Finding a crystal with the wanted Debye temperature among crystals that contain titanium

I was looking for one among 12 crystals that contain titanium with a Debye temperature of 974.26 K, to within 10.00 K. Each candidate was calculated in turn in MACE using MACE-MPA-0. For every candidate the mean atomic mass was already available, as listed below.

| candidate | structure | mean atomic mass (u) |
|---|---|---|
| Ca2TiTaO6 | Fm-3m | 40 |
| TiC | rock salt | 30 |
| Ti4NiRu5 | P4/mmm | 76 |
| TiAl3 | I4/mmm | 32 |
| Zr4Ti2NbN7 | R-3m | 47 |
| TiTa3Co8 | P-4m2 | 89 |
| HfTiSi4 | F222 | 56 |
| TiAl | NiAs type | 37 |
| Ti2GeSnO8 | Immm | 35 |
| MgTiS3 | P1 | 34 |
| Pr2TiAlO6 | R-3 | 45 |
| CaLaTi2O6 | Fm-3m | 37 |

In earlier results for crystals that contain titanium, the Debye temperature was mostly lower when the mean atomic mass was higher, which I used to pick the next candidate.

First I calculated Ca2TiTaO6. Its Debye temperature was 538.42 K. Too low, so I moved to a lower mean atomic mass and tried TiC, whose mean atomic mass is 30 u. The result was 980.15 K. With this crystal inside the tolerance, the search was complete after two runs.